### Matching a target transverse strain in Al3GaIn2P6 (Cm) by varying the strain along [010] under uniaxial stress

The task is set for Al3GaIn2P6 (Cm). At which strain along [010] under uniaxial stress does its transverse strain come to -0.58 %, within 0.06 %? Calculations with GFN1-xTB in tblite are used to answer this. Available settings: -2, -1, +1 and +2 %. No other settings can be run.

At -2 %, a first value of 0.57 % is obtained. The present value is too high. The side to search is set by a known relation: a crystal that is stretched in one direction usually shrinks across it. Accordingly -1 % is used. It yields 0.29 %. The target is placed at about +2.1 % by a straight line through the last two runs. The run at +2 %, the nearest setting, gives -0.58 %. With this, the tolerance is met after three runs. No further runs are made.